Target: a mean nearest-neighbour distance of 2.594 Å for BaPtP (P2_13), tolerance 0.001 Å. Variable: strain along [111] under uniaxial stress. Calculations: PBEsol in VASP. The set of permitted settings is -3, -1.5, 0, +1.5 and +3 %. Runs outside this set are not possible.

Run 1 at 0 %: 2.605 Å. Stretching a crystal usually moves its atoms apart. With the value too high, this points to -3 % as the next setting. Result: 2.595 Å. The result meets the target of 2.594 Å within tolerance. The search ends after two runs.